# Selecting among crystals that contain cobalt by formation energy

Which of 14 crystals that contain cobalt has a formation energy of −0.650 eV/atom, within 0.030 eV/atom? To answer this, the formation energy is calculated for one candidate at a time with PBEsol in VASP 6.6.1.

Earlier calculations provide the mean nearest-neighbour distance of every candidate, as listed in the following table.

```
candidate	structure	mean nearest-neighbour distance (Å)
Co3Ag3Sn2	Pmm2	2.64
CoCu2Ag3Sn6	P-3m1	2.64
ZrCo3B2	P6/mmm	2.17
AlCoPt	half-Heusler	2.49
CoCuPdSn	P3m1	2.43
Co2NiCu	P-6m2	2.44
Co3Ag	Cu3Au type	2.57
MnCoAg2O4	I-4m2	1.96
SrCoNO2	P4/mmm	2.01
CoNiSi4	C2/m	2.29
CoNi4Si10	I4/m	2.31
Fe5Co2PdPt2	P4/mmm	2.53
Ta2Co3RhRu2	C2/m	2.63
VCoSi2	P2_1	2.31
```

Previous work on crystals that contain cobalt shows that a larger mean nearest-neighbour distance usually goes with a higher formation energy. Within crystals that contain cobalt, this serves as a guide when choosing which candidate to calculate.

1. The first candidate is SrCoNO2, with a formation energy of −1.120 eV/atom.
2. This is too low, so the next candidate has a larger mean nearest-neighbour distance: CoNiSi4, with 2.29 Å. It gives −0.559 eV/atom.
3. The result is above the target, which points to a crystal with a smaller mean nearest-neighbour distance. ZrCo3B2, whose mean nearest-neighbour distance is 2.17 Å, gives −0.643 eV/atom.

This is the crystal sought, as its value is close enough to −0.650 eV/atom.